A target minimum direct gap among crystals that contain tellurium

Among 9 crystals that contain tellurium, we look for one with a minimum direct gap of 2.4 eV, to within 0.1 eV. Candidates are calculated one after another with WC in GPAW. The crystal structures had been relaxed with HSE06 beforehand. The table below gives the known mean atomic mass of each candidate.

| candidate | structure | mean atomic mass (u) |
|---|---|---|
| MgTe | P4_2/mnm | 76 |
| Ga2Ag2TeSe3 | C2 | 90 |
| GaBiTeO6 | P312 | 56 |
| AlCuTe2 | I-42d | 86 |
| AlGa3Ag4Te8 | C2 | 106 |
| Mg4Te3S | Cm | 64 |
| Al2Ag2TeSe3 | C2 | 79 |
| ZnBeTe2 | I-42d | 82 |
| Ge2Bi2Te5 | Cm | 133 |

For crystals that contain tellurium, earlier results indicate that the minimum direct gap is mostly smaller where the mean atomic mass is higher. The choice of candidates follows this trend.

The first candidate is Ge2Bi2Te5. Its minimum direct gap comes out at 0.3 eV. The last result is too low, so the next candidate has a lower mean atomic mass: Al2Ag2TeSe3, with 79 u. It gives 1.0 eV. To raise the result, GaBiTeO6 is taken next, with a lower mean atomic mass of 56 u. It gives 2.4 eV. The tolerance is met, and the search ends with this crystal.